**Biaxial strain in the (010) plane as a control on the mean nearest-neighbour distance of Ti2NbVO8 (Immm)**

We ask at which biaxial strain in the (010) plane the mean nearest-neighbour distance of Ti2NbVO8 (Immm) reaches 1.9747 Å, within 0.0020 Å, and answer this with calculations using PET-OMat-S in UPET. We restrict the runs to -2.4, -1.6, -0.8 and 0 %, and no intermediate settings are computed.

Starting at 0 %, we find 1.9855 Å.

The value so far is too high. Since stretching a crystal usually moves its atoms apart, the search moves to -0.8 %, which gives 1.9751 Å. With this result inside the tolerance, the search concludes.